The task is to find the share of B replaced by Al at which the volume per atom of GaBP2 (R3m) reaches 17.0 Å³, to within 0.2 Å³. Calculations with PET-OMAD-S in UPET 0.3.1 are used to answer it. Calculations can only be run at the following settings: 0, 33.3, 66.7 and 100 %.

Starting at 66.7 %, the value obtained is 18.5 Å³. This is too high, and a single run does not show which way to go, so a second run was made at 100 %. It gives 20.3 Å³. Drawing a straight line through the two most recent results puts the target near 39 %. At 33.3 %, the closest available setting, the result is 16.9 Å³. The result is within tolerance of the target of 17.0 Å³, and the search closes here.